## Results of the effective hole mass search over crystals of space group Pmn2_1

Here is the search for an effective hole mass of 1.8 mₑ, within 0.1 mₑ, among 13 crystals of space group Pmn2_1. Each candidate was calculated in turn with PBEsol in Quantum ESPRESSO 7.5. I have listed the minimum direct gap for every candidate below, as known from earlier calculations.

| candidate | minimum direct gap (eV) |
|---|---|
| TaNbO5 | 2.8 |
| AlHO2 | 6.0 |
| RbNaLi2O2 | 1.7 |
| GaAlN2 | 2.9 |
| AlInP2 | 1.4 |
| InAlSb2 | 0.4 |
| Li3AsO4 | 4.4 |
| KLaC2O6 | 4.0 |
| FeSeS | 1.1 |
| CuAgSb2S4 | 1.0 |
| GaInS2 | 1.6 |
| CuAgSb2Se4 | 0.7 |
| AlGaSe3 | 0.5 |

Earlier results for crystals of space group Pmn2_1 show that those with a larger minimum direct gap mostly have a larger effective hole mass as well, so I used that to guide the choice. First up was Li3AsO4, with a result of 2.8 mₑ. To bring the value down, I chose TaNbO5, with a smaller minimum direct gap of 2.8 eV, and it gave 2.2 mₑ. A linear estimate from the last two results gives a minimum direct gap of about 1.7 eV. The nearest candidate still left was RbNaLi2O2 (1.7 eV), which gave 1.8 mₑ. This one fits, and the search ended after three runs.